The question was which of 12 crystals that contain barium came to a formation energy of -1.1593 eV/atom, within 0.0800 eV/atom. Candidates were calculated one after the other with SevenNet-l3i5 in SevenNet. Before the runs, the mean atomic mass of all candidates was available, as follows.

| candidate | mean atomic mass (u) |
|---|---|
| BaTiSnPbO6 (Aem2) | 60.7 |
| BaRu2As2 (I4/mmm) | 97.9 |
| BaCNClO (P2_1/m) | 43.0 |
| BaHfSO2 (P4/mmm) | 76.0 |
| BaSrIN (R3m) | 91.5 |
| Ba8S7O (P-3m1) | 83.7 |
| Ba2ZrO4 (I4/mmm) | 61.4 |
| BaLiLaTeO6 (F-43m) | 50.7 |
| Ba2SrTi3O9 (Pmm2) | 43.3 |
| Ba2Bi2Se3O2 (C2/m) | 106.8 |
| Ba2Bi2O5 (P2_1/c) | 85.8 |
| Ba4CaO5 (I4/m) | 66.9 |

Previous results for crystals that contain barium had shown that the formation energy was mostly higher where the mean atomic mass was higher. This was used to pick candidates. The search began with BaTiSnPbO6. Result: -2.2158 eV/atom. Result too low. Moved to a higher mean atomic mass with BaSrIN (91.5 u): -1.1219 eV/atom. With -1.1219 eV/atom, BaSrIN was close enough to -1.1593 eV/atom. The search ended after two runs.